Among 8 crystals that contain tantalum, the aim is to find a crystal with a maximum zone-centre phonon frequency without LO shift of 661 cm⁻¹, within 10 cm⁻¹. The calculations use optB86b-vdW in VASP and treat one candidate at a time. The table below collects the volume per atom of the candidates, as found in earlier calculations.

```
candidate  structure  volume per atom (Å³)
TaVN2          P-6m2                   9.6
TaN        NiAs type                  10.6
TaC        rock salt                  11.1
TaNbC2        P4/mmm                  11.2
TaPt2         I4/mmm                  16.2
TaAl         WC type                  17.1
TaAl3         I4/mmm                  15.8
TaC         P6_3/mmc                  13.1
```

Since earlier results for crystals that contain tantalum show that those with a larger volume per atom mostly have a lower maximum zone-centre phonon frequency without LO shift, the volume per atom of each candidate offered a guide to where its maximum zone-centre phonon frequency without LO shift would lie. The search starts with TaC (rock salt), which gives a maximum zone-centre phonon frequency without LO shift of 550 cm⁻¹. This is below the target, and TaVN2 is chosen next for its smaller volume per atom of 9.6 Å³. It yields 676 cm⁻¹. The last two results, joined by a straight line, point to a volume per atom of about 9.8 Å³. Running TaN (10.6 Å³), the nearest remaining, gives 666 cm⁻¹. The search ends here, as this crystal is the one that was looked for.